### Which share of S replaced by Te gives HfSn2SeS5 (single layer) the wanted density of states near the Fermi level

This section looks for the share of S replaced by Te at which the density of states near the Fermi level of HfSn2SeS5 (single layer) is 0.366 states/eV per atom, within 0.007 states/eV per atom. All runs use PBE in VASP 6.6.1. The accessible settings are limited to 40, 60, 80 and 100 %, and no intermediate values can be run.

Starting at 80 %, the result is 0.307 states/eV per atom. The result lies below the target, but one run cannot tell which way to move. At 100 %, the second run gives 0.363 states/eV per atom. Here the result falls within the tolerance, which concludes the search.